This search looks for the biaxial strain in the (010) plane that brings the minimum direct gap of SiGe5N8 (Pm) to 4.505 eV, with a tolerance of 0.020 eV, using HSE06@PBE calculations run in GPAW 26.7.0. These calculations start from structures that had previously been relaxed with PBEsol. We were able to run the calculations at -3, -2, -1 and 0 %, and at no other settings.

We begin at 0 %, which yields 4.031 eV. With the first run at the extreme setting and its value too low, there is no room to move outward. The search proceeds with -2 % and obtains 4.408 eV. The direction was right and the step too short. A run further on, at -3 %, gives 4.516 eV. The search is therefore complete after three runs. An interpolation between the calculated points places the exact value of 4.505 eV near -2.90 %.